Locating the biaxial strain in the (0001) plane at which PtMo (WC type) reaches a target Fermi velocity

Search over biaxial strain in the (0001) plane for PtMo (WC type). Goal: Fermi velocity 5.72 ×10⁵ m/s ± 0.02 ×10⁵ m/s. Each run uses PBEsol in GPAW. Runs are available only at -3, -2, -1 and 0 %.

Starting at 0 %, the calculation gives 5.66 ×10⁵ m/s. The first run used the setting at one end of the range, and its value came out too low. That leaves only the settings on one side, so -1 % is tried next. It gives 5.75 ×10⁵ m/s. The search stops with no accepted setting. The results for -1 % and 0 %, which are neighbouring settings, enclose the target of 5.72 ×10⁵ m/s, but both miss the tolerance. -1 % gives the nearest value, 5.75 ×10⁵ m/s. A linear estimate places the target near -0.7 %.